We looked for the pressure that brings the lattice parameter a of AlSb (R-3m) to 3.2059 Å, with a tolerance of 0.0040 Å, using PET-OMAD-S in UPET. The runs were limited to 0, 2, 4 and 6 GPa, so no other settings were available to us.

We started at 0 GPa and got 3.2365 Å.

Since pressure usually shortens the lattice parameters and our value was too high, it made sense to try 2 GPa next. That run gave 3.2041 Å. That lies within the tolerance of the target, so no more runs are needed.